Selecting a crystal by elastic constant C44 from crystals that contain lanthanum

This section looks among 15 crystals that contain lanthanum for one whose elastic constant C44 lies within 3.00 GPa of 46.13 GPa. Each candidate was calculated in turn with SevenNet-0 in SevenNet. The table below lists the formation energy of each candidate, taken from earlier calculations.

| candidate | structure | formation energy (eV/atom) |
|---|---|---|
| LaYGa2O6 | P4/mmm | -2.5598 |
| LaLuAl2O6 | P-3m1 | -3.2138 |
| LaLuSn6 | P4/mmm | -0.4791 |
| La6ZnInC2 | P4/mmm | -0.2755 |
| LaY4P5 | R-3m | -1.6244 |
| LaLuY2O6 | P3m1 | -3.5066 |
| Ca2LaSiP | P4mm | -0.3360 |
| LaTiSO2 | P4/mmm | -2.5917 |
| La2CdS4 | spinel | -1.6633 |
| LaYGa2O6 | P-3m1 | -2.6820 |
| NaLaHf2O6 | P4/mmm | -3.2905 |
| LaAlO3 | R-3c | -3.3441 |
| LaSc2AlO6 | P-3m1 | -3.1120 |
| LaAgO2 | R-3m | -2.2379 |
| La2Co3AuSi4 | P-4m2 | -0.6788 |

Earlier results for crystals that contain lanthanum show that those with a higher formation energy mostly have a lower elastic constant C44, and I used this to guide the choice.

I began with LaYGa2O6 (P-3m1), which gave 88.58 GPa. As the result was above the target, the next candidate needed a higher formation energy. LaY4P5, with -1.6244 eV/atom, gave 53.01 GPa. The value was too high. La2Co3AuSi4 has a higher formation energy (-0.6788 eV/atom) and gave 45.31 GPa. Its value matches the target of 46.13 GPa within the tolerance, so this is the crystal I was looking for.